At what share of Hg replaced by Cd does the volume per atom of Hg5Te4S (Imm2) come to 32.25 Å³ (within 0.02 Å³)? To find out, we ran PBEsol calculations in VASP. Runs can only be done at the following settings: 0, 20, 60, 80 and 100 %.

Starting at 100 %, we get 32.10 Å³. The first run already used the setting at one end of the range, and the result came out too low. That leaves only the settings on one side, so the next run uses 60 %, which gives 32.33 Å³. From a straight line through the last two points, the target should be at roughly 74 %. At 80 %, the nearest setting, we get 32.25 Å³. The target of 32.25 Å³ is met within the tolerance, and the search ends here.

Every run from the steps above, in order:

```
share replaced (%)  volume per atom (Å³)
100                                32.10
60                                 32.33
80                                 32.25
```